Calculations with PBEsol, performed in GPAW 26.7.0, are used to locate the strain along [100] under uniaxial stress at which FeCuPt2F12 (P-1) has a volume per atom of 12.58 Å³, within 0.01 Å³. Within this study, a crystal can be computed at -2.25, -1.5, -0.75 and 0 % only.

The first run, at 0 %, gives 12.77 Å³. It is well established that stretching a crystal usually gives it more volume. As the current result was too high, the setting -0.75 % was the sensible next choice, and it returned 12.71 Å³. The two latest results, joined by a straight line, suggest about -2.38 %. At -2.25 %, the closest available value, the calculation gives 12.58 Å³. The value is acceptably close to 12.58 Å³, and no further runs are required.

The table below lists every run described above, in the order in which the runs were carried out.

\begin{tabular}{lr}
\hline
strain (\%) & volume per atom (Å³) \\
\hline
0 & 12.77 \\
-0.75 & 12.71 \\
-2.25 & 12.58 \\
\hline
\end{tabular}